The task: find, among 11 crystals that contain cadmium, a crystal whose band gap is 1.4 eV, within 0.1 eV. Each candidate gets its own MS2 calculation in VASP. The structures come from an earlier relaxation with PBEsol. For each candidate, the table gives the known mean atomic mass.

```
candidate    structure  mean atomic mass (u)
CdSe          wurtzite                  95.7
SrCaCd4Sb4       P-3m1                 106.4
In2CdGeO6           R3                  51.1
CdPbO3             R32                  73.5
ZnCd2SeS2        I-4m2                  72.2
Mg4CdS5           P3m1                  37.0
TiVCd3Cu3         P4mm                  78.3
Ca2MgCdI2N2       Cmm2                  62.3
Zn4CdS5            R3m                  53.4
BaCd2As2         P-3m1                 102.4
CdPbTe2          Fd-3m                 143.7
```

Earlier results for crystals that contain cadmium show that those with a higher mean atomic mass mostly have a smaller band gap. We use this to guide the choice.

We begin the search with CdPbO3 and obtain 0.0 eV. That is too low, so we turn to a crystal with a lower mean atomic mass: Mg4CdS5, with 37.0 u. It gives 2.6 eV. We fit a straight line to the last two results and read off a mean atomic mass of about 53.8 u. Next is Zn4CdS5, whose mean atomic mass of 53.4 u is closest. It gives 2.0 eV. Linear estimate: a mean atomic mass of about 69.8 u. Among the remaining crystals, ZnCd2SeS2 (72.2 u) comes nearest, and its result is 1.4 eV. That value matches the target, 1.4 eV, and the search ends after four runs.